Here we search for the share of As replaced by Bi that brings the bulk modulus of InAs (zinc blende) to 43.1 GPa within 0.9 GPa, using r2SCAN in the unnamed plane-wave code. The available settings are 0, 25, 50, 75 and 100 %, and no others can be used for a run.

We begin with 100 %, which gives 36.1 GPa.

The first run used a setting at one end of the range, and its value came out too low. That leaves only settings on one side, so the next run uses 50 %, which gives 44.8 GPa.

Since the results at 50 % and 100 % are on opposite sides of the target, the next run is at 75 %, in between. It gives 40.1 GPa.

No available setting meets the target. The neighbouring settings 50 % and 75 % bracket 43.1 GPa, yet neither result is within the tolerance. We keep 50 % as the closest, with 44.8 GPa, and note that a straight line between the two results crosses 43.1 GPa at about 59 %.

The following table summarises the runs discussed so far, from first to last.

```
share replaced (%)  bulk modulus (GPa)
100                               36.1
50                                44.8
75                                40.1
```